**Search for a target maximum zone-centre phonon frequency without LO shift among crystals of three elements**

The aim is to find which of 10 crystals of three elements has a maximum zone-centre phonon frequency without LO shift of 563.5 cm⁻¹, within 10.0 cm⁻¹. The maximum zone-centre phonon frequency without LO shift is calculated with SCAN in GPAW 26.7.0, one candidate at a time. From earlier calculations, the mean nearest-neighbour distance is known for every candidate. The values are shown below.

\begin{tabular}{lrr}
\hline
candidate & structure & mean nearest-neighbour distance (Å) \\
\hline
ZrPtGe & half-Heusler & 2.65 \\
KNaSe & half-Heusler & 3.14 \\
ZnBeS2 & P-4m2 & 2.18 \\
RbNaSe & half-Heusler & 3.26 \\
HfNiSi & half-Heusler & 2.48 \\
GaAlAs2 & P3m1 & 2.45 \\
HfNiGe & half-Heusler & 2.50 \\
GaAlP2 & P3m1 & 2.37 \\
Na4AsBr & I4/mmm & 3.03 \\
CsNaSe & half-Heusler & 3.40 \\
\hline
\end{tabular}

For crystals of three elements, earlier results show a general trend: where the mean nearest-neighbour distance is larger, the maximum zone-centre phonon frequency without LO shift is mostly lower. This trend guides the choice.

1. The calculation for HfNiGe, the first candidate, gives 253.0 cm⁻¹.
2. The result lies below the target, so the search turns to ZnBeS2, whose mean nearest-neighbour distance of 2.18 Å is smaller. Its calculated value is 567.1 cm⁻¹.

This is close enough to the target of 563.5 cm⁻¹, and the search among the crystals ends here.